Finding the strain along [001] under uniaxial stress that gives NbI2O (C2) a chosen mean nearest-neighbour distance

In this part I wanted to find out at which strain along [001] under uniaxial stress the mean nearest-neighbour distance of NbI2O (C2) reaches 2.334 Å, within 0.001 Å. To answer this I ran calculations with PBE+D3(BJ) in the unnamed plane-wave code. I could only run the calculations at -3, -2, -1 and 0 %.

At 0 %, where I began, the value came out as 2.343 Å. The value so far was too high. Since stretching a crystal usually moves its atoms apart, I moved to −1 %, which gave 2.340 Å. Using the last two runs for a linear estimate, I expected the target at roughly −3.0 %. At −3 %, the closest setting I had, the result was 2.334 Å. Because this result is within the tolerance of the target, I did not need any further runs.